We want the density of Hg2TeSe (R3m) to equal 7.486 g/cm³, within 0.006 g/cm³. The setting we vary is the strain along [0001] under uniaxial stress. Each run is a PBE calculation in VASP 6.6.1. Keep in mind that only a few settings are available. They are -2, -1, 0, +1 and +2 %.

The first run is at 0 %. It gives 7.457 g/cm³.

The current value is too low. Here the physics helps, since stretching a crystal usually lowers its density. The next setting is therefore -1 %. It gives 7.490 g/cm³.

We have hit the target within the tolerance. The search is over.